## Screening crystals that contain sulfur for a crystal with a given volume per atom

Which of 17 crystals that contain sulfur has a volume per atom of 18.84 Å³, within 0.60 Å³? We answer this by calculating candidates one by one with LDA in Quantum ESPRESSO.

The following table gives the known mean atomic mass for every candidate.

| candidate | mean atomic mass (u) |
|---|---|
| Mg3SeS2 (P-3m1) | 36.0 |
| ZnCdHg2Te2S2 (P3m1) | 112.3 |
| GeS2 (P6_3/mmc) | 45.6 |
| ScInCS (P3m1) | 51.0 |
| CaS (rock salt) | 36.1 |
| CdPbS2 (P-4m2) | 95.9 |
| PdS2 (Pbca) | 56.8 |
| Mo2TeS3 (P3m1) | 69.3 |
| CdSn3Se2S2 (R-3m) | 86.3 |
| AgBS2 (I-42d) | 45.7 |
| HfS2 (fluorite) | 80.9 |
| Ag3AuS2 (R32) | 97.5 |
| NbWSeS3 (P3m1) | 75.3 |
| WMoSeS3 (P3m1) | 75.8 |
| VS (WC type) | 41.5 |
| WMoC2S2 (Cm) | 61.3 |
| YTaS4 (P2/c) | 66.3 |

Since earlier results for crystals that contain sulfur show that a higher mean atomic mass mostly goes with a larger volume per atom, this trend serves as a guide in the search.

1. We begin with ZnCdHg2Te2S2, which gives 27.19 Å³.
2. The value lies above the target, so the next candidate should have a lower mean atomic mass. We choose Mo2TeS3 (69.3 u) and obtain 18.54 Å³.

That settles the search: this crystal is the one that was looked for.